**Picking one of the indium-doped crystals by its substitution energy**

Question: which of these 15 indium-doped crystals reaches a substitution energy of 1.8 eV, within 0.1 eV? We answer it with PBEsol in VASP 6.6.1, one candidate per run. The table below shows the change in volume per atom for each candidate. These values come from earlier calculations.

| candidate | crystal structure | defect | change in volume (%) |
|---|---|---|---|
| WMoSi3Ge | P4mm | In-doped, cell of 24 atoms | 2.0 |
| GeSb2Te4 | R-3m | In-doped, cell of 28 atoms | 0.9 |
| Ti3Sb | Pm-3n | In-doped, cell of 32 atoms | 0.3 |
| Si3Sn2C | P3m1 | In-doped, cell of 24 atoms | 1.3 |
| ZnAl | WC type | In-doped, cell of 36 atoms | 1.6 |
| CoSi2 | fluorite | In-doped, cell of 24 atoms | 3.4 |
| AlGaO3 | R3c | In-doped, cell of 40 atoms | 1.8 |
| AlN | rock salt | In-doped, cell of 32 atoms | 3.7 |
| TiTaAl6 | Cmmm | In-doped, cell of 32 atoms | 1.4 |
| GeO2 | P4_2/mnm | In-doped, cell of 24 atoms | 5.2 |
| Hf8Al3Ge | P422 | In-doped, cell of 24 atoms | 1.3 |
| NaCdP | P6_3mc | In-doped, cell of 24 atoms | -0.3 |
| YNi2Si2 | I4/mmm | In-doped, cell of 25 atoms | 3.3 |
| ZnCdTe2 | P3m1 | In-doped, cell of 36 atoms | 1.0 |
| Si5Sn3 | Amm2 | In-doped, cell of 32 atoms | -0.5 |

Earlier results for indium-doped crystals show a pattern. Those with a larger change in volume per atom mostly have a higher substitution energy. This guides our choice. The search begins with In-doped CoSi2, which gives 2.2 eV. Too high. We move to a smaller change in volume per atom and choose In-doped YNi2Si2, whose change in volume per atom is 3.3 %. The result is 1.8 eV. This value is close enough to 1.8 eV. We have found our crystal.